**Search over biaxial strain in the (0001) plane for the target strain normal to the plane of CdGeSb2Te5 (P3m1)**

We looked for the biaxial strain in the (0001) plane at which the strain normal to the plane of CdGeSb2Te5 (P3m1) comes to 2.22 %, allowing a tolerance of 0.20 %. Each run used rev-vdW-DF2 in VASP. Calculations are available only at the following settings: -2, -1, +1 and +2 %.

Starting from +1 %, the first result is -1.12 %. The value so far is too low. Since a crystal that is stretched in a plane usually gets thinner across it, the next setting to try is -1 %, which gives 1.12 %.

A straight line through the last two runs reaches the target at about -2.0 %. The nearest available setting is -2 %, which gives 2.25 %. That is close enough to the target of 2.22 %, and the search ends.

Each run discussed above appears in the table below, in the order it was performed.

| strain (%) | normal strain (%) |
|---|---|
| 1 | -1.12 |
| -1 | 1.12 |
| -2 | 2.25 |